To find which of 9 crystals of space group I-4 has an electronic permittivity of 2.733, within 0.200, we run PBEsol calculations in VASP 6.6.1 on one candidate at a time.

Earlier calculations give the minimum direct gap of each candidate:

<table>
<tr><th>candidate</th><th>minimum direct gap (eV)</th></tr>
<tr><td>GaAsS4</td><td>1.96</td></tr>
<tr><td>MgAlGaSe4</td><td>2.22</td></tr>
<tr><td>BeSO4</td><td>7.16</td></tr>
<tr><td>ZrHfTi2O8</td><td>3.31</td></tr>
<tr><td>ScAsO4</td><td>4.66</td></tr>
<tr><td>SrCaTaGaO6</td><td>4.25</td></tr>
<tr><td>LiGeBO4</td><td>4.97</td></tr>
<tr><td>BeTeO4</td><td>2.92</td></tr>
<tr><td>BeSeO4</td><td>4.45</td></tr>
</table>

Earlier results for crystals of space group I-4 show that those with a larger minimum direct gap mostly have a lower electronic permittivity. We use this to guide the choice.

The calculation for ScAsO4, the first candidate, gives 2.438.

That is too low, so the next crystal should have a smaller minimum direct gap: BeSeO4, with 4.45 eV. It gives 2.826.

That matches 2.733 closely enough, and we have found our crystal.